Finding a target band gap among crystals that contain sodium

We search 9 crystals that contain sodium for a band gap of 2.016 eV within 0.200 eV, running PBE in GPAW for one candidate after another. The geometries used here were relaxed with PBEsol in a separate step.

The mean atomic mass of each candidate is already known:

| candidate | structure | mean atomic mass (u) |
|---|---|---|
| NaInS2 | R-3m | 50 |
| Na2SO4 | Fddd | 20 |
| NaBr | rock salt | 51 |
| NaSr2AsI2 | P-6m2 | 88 |
| NaSn2 | Fmmm | 87 |
| Na2ZnGeO4 | C222_1 | 31 |
| Na5InS4 | P2_1/m | 36 |
| Na2ZnPbO4 | C222_1 | 48 |
| NaLaPt10 | P6/mmm | 176 |

For crystals that contain sodium, earlier results link a higher mean atomic mass to a smaller band gap in most cases. This trend guides which candidate is tried next.

We start with Na2ZnPbO4. Its band gap comes out as 0.909 eV.

The value falls short. Na2SO4, with a lower mean atomic mass of 20 u, is tried next and gives 5.237 eV.

From a linear estimate, the target lies at a mean atomic mass of about 41 u. Among the candidates left, Na5InS4 is closest with 36 u, giving 2.087 eV.

This crystal meets the target of 2.016 eV within tolerance, so the search stops.